## Finding the biaxial strain in the (100) plane at which TaIn6Mo (P4/mmm) reaches a target density

The task is set for TaIn6Mo (P4/mmm). At which biaxial strain in the (100) plane does its density come to 9.41 g/cm³, within 0.01 g/cm³? Calculations with PBE in Quantum ESPRESSO 7.5 are used to answer this. The runs are limited to 0, +0.5, +1 and +1.5 %.

The search is started at 0 %. The result is 9.55 g/cm³. The present value is too high. The side to search is set by a known relation: stretching a crystal usually lowers its density. Accordingly +0.5 % is used. It yields 9.50 g/cm³. From a linear estimate, the target is expected near +1.40 %. So +1.5 % is used, as the closest setting. The result is 9.41 g/cm³. The target of 9.41 g/cm³ is therefore reached within the tolerance. The search stops here.

The runs are collected in the table below. They are given in the order in which they were carried out.

```
strain (%)	density (g/cm³)
0	9.55
0.5	9.50
1.5	9.41
```